The energy above the undeformed crystal of Hf (hcp) is to be brought to 1.2 meV/atom, within 0.4 meV/atom, by choosing the uniaxial strain along x. Calculations use r2SCAN in the unnamed plane-wave code. Only the settings +0.5, +1, +1.5, +2, +2.5 and +3 % are available for calculation.

The first run, at +0.5 %, gives 0.3 meV/atom.

The last result was too low. The relevant physical fact is that the energy rises as the crystal is deformed further. Accordingly, +2 % was chosen next. This run gave 5.0 meV/atom.

The target lies between the results at +0.5 % and +2 %. The next run is at +1.5 %, between the two, and gives 2.8 meV/atom.

The runs at +0.5 % and +1.5 % lie on either side of the target. The next run, at +1 %, gives 1.3 meV/atom.

This is within the tolerance. The search is complete.